# Finding the biaxial strain in the (010) plane at which TiPO4 (Cmcm) reaches a set volume per atom

Using PBEsol in GPAW, I search for the biaxial strain in the (010) plane that gives TiPO4 (Cmcm) a volume per atom of 10.68 Å³, with a tolerance of 0.01 Å³. Runs are possible at -1, -0.5, 0, +0.5 and +1 %, and at no settings outside this list.

I start at +0.5 %, which gives 10.74 Å³. The value so far is too high. Since stretching a crystal usually gives it more volume, I moved to -0.5 %, which gave 10.62 Å³. From the last two runs, a linear estimate gives roughly 0.00 %. I use 0 %, as close as the settings allow, and get 10.68 Å³. The value is within the tolerance, which completes the search in three runs.

I collect all of the runs in the following table, in the order in which they were made.

| strain (%) | volume per atom (Å³) |
|---|---|
| 0.5 | 10.74 |
| -0.5 | 10.62 |
| 0 | 10.68 |